The aim is to find the biaxial strain in the (0001) plane at which the band gap of Y2Ni2SiTe (R3m) reaches 0.39 eV, within 0.01 eV. This is determined by calculations with AM05 in SIESTA 5.4.2. Prior to these calculations, the structures were relaxed with LDA. Calculations are available only at the following settings: -3, -2, -1 and 0 %.

A first calculation at −2 % gives 0.35 eV. The value is too low. One run does not indicate the direction, so a second run follows at −1 %, giving 0.39 eV. The deviation from the target is within the tolerance. The search therefore ends.